The biaxial strain in the (0001) plane at which HfSeS (P3m1) reaches the wanted minimum direct gap

Our aim was to tune the biaxial strain in the (0001) plane until the minimum direct gap of HfSeS (P3m1) came within 0.01 eV of 3.23 eV. All runs were done in GPAW with PBE0@PBE. We did not relax the structures in this step. They had already been relaxed with PBE+D3(BJ). Only the settings -0.5, 0, +0.5 and +1 % were possible for the runs.

The run at 0 % comes out at 3.21 eV.

Since this is too low and we do not yet know which way the value changes, we also ran +1 %, which gives 3.25 eV.

Following a straight line through the two latest points, the target should be at roughly +0.50 %. At +0.5 %, the closest setting available, we get 3.23 eV.

This meets the target of 3.23 eV within the tolerance, which ends the search.